# Which of the crystals that contain silicon has the band gap we want

The task is to find, among 10 crystals that contain silicon, a crystal with a band gap of 1.21 eV, to within 0.20 eV, calculating one candidate at a time with PBE in GPAW with local orbitals. Before any of this, the structures had been relaxed with a different method, PBEsol. Here is the mean atomic mass for each candidate, known before we start:

```
candidate   structure  mean atomic mass (u)
SiGe2SnO8        Pmmm                 35.00
MnCo2Si       Heusler                 50.22
HfSi2PbO8       I-4m2                 47.49
SiO2           rutile                 20.03
NbSiC2         P6_3mc                 36.25
TaNbSi2C4       P-42m                 47.26
Pt2Si3       P6_3/mmc                 94.88
TiCo6SiGe5       P6mm                 60.98
MgZnSi2N4          Pc                 25.24
ZrHfSiGeO8      I-4m2                 41.54
```

What guides the choice is a trend in earlier results for crystals that contain silicon: where the mean atomic mass is higher, the band gap is mostly smaller.

1. The first candidate is Pt2Si3, with a band gap of 0.00 eV.
2. Since that is too low, TiCo6SiGe5, with a lower mean atomic mass of 60.98 u, is next. Result: 0.00 eV.
3. The value is too low. The next choice is therefore TaNbSi2C4, which has a lower mean atomic mass of 47.26 u, and its result is 0.00 eV.
4. We're below the target, so we pick SiGe2SnO8, whose mean atomic mass of 35.00 u is lower. That gives 1.35 eV.

With that result, close to 1.21 eV, this crystal is the one the search was looking for.